Among 9 zinc-doped crystals, one with a maximum gap near the Fermi level of 1.876 eV within 0.100 eV is sought. Candidates are calculated one after another using HSE06 in the unnamed code. The table below lists the distance to the site's neighbours of each candidate, taken from earlier calculations.

| candidate | crystal structure | defect | mean distance to neighbours (Å) |
|---|---|---|---|
| In2Ag2Se3S | C2 | Zn-doped, cell of 32 atoms | 2.446 |
| GaCd2AgTe4 | I-42m | Zn-doped, cell of 32 atoms | 2.657 |
| GaCuTe2 | I-42d | Zn-doped, cell of 32 atoms | 2.644 |
| CdGeAs2 | I-42d | Zn-doped, cell of 40 atoms | 2.516 |
| Ga3InP4 | Amm2 | Zn-doped, cell of 32 atoms | 2.356 |
| Li7TaO6 | R3 | Zn-doped, cell of 28 atoms | 2.158 |
| Mg2AlAgS4 | I-42m | Zn-doped, cell of 40 atoms | 2.371 |
| Ge | P4_32_12 | Zn-doped, cell of 48 atoms | 2.517 |
| BaBBiS4 | P-1 | Zn-doped, cell of 42 atoms | 2.228 |

For zinc-doped crystals, previous results show a smaller maximum gap near the Fermi level in most cases where the distance to the site's neighbours is larger. This relation directs the search.

1. The first candidate is Zn-doped In2Ag2Se3S, with a maximum gap near the Fermi level of 1.104 eV.
2. This is too low, so a crystal with a smaller distance to the site's neighbours is taken next: Zn-doped Ga3InP4, whose distance to the site's neighbours is 2.356 Å. It gives 1.853 eV.

This crystal is therefore the one sought, and the search ends.